The goal is an electron affinity of 4.457 eV, within 0.060 eV, among 9 films with (100) faces that contain oxygen. Each candidate is calculated in turn, using PBE in VASP 6.6.1. For each candidate, the mean nearest-neighbour distance from earlier calculations is as follows.

```
candidate       crystal structure    film  mean nearest-neighbour distance (Å)
Mg3Zn2O5(100)                C2/m   8.7 Å                                 2.00
KLaTi2O6(100)               I-42m  11.1 Å                                 2.01
TiSnPb2O6(100)               I4/m  11.4 Å                                 2.06
Ga2O3(100)                   C2/m  18.2 Å                                 1.89
SrCu2O3(100)                 Cmmm   8.0 Å                                 2.00
LaNbSi2O8(100)              I-4m2   6.9 Å                                 1.74
GeO2(100)                  rutile   8.9 Å                                 1.87
Na2HgO2(100)               I4/mmm   3.5 Å                                 2.07
LiMnAsO4(100)                 I-4  10.0 Å                                 1.79
```

For films with (100) faces that contain oxygen, earlier results mostly pair a larger mean nearest-neighbour distance with a smaller electron affinity. Candidates are picked with this in mind.

We start with LaNbSi2O8(100), which gives 4.639 eV.

With the result too high, we turn to LiMnAsO4(100), which has a larger mean nearest-neighbour distance (1.79 Å). Result: 4.460 eV.

Here the search ends, since this is the crystal that was looked for.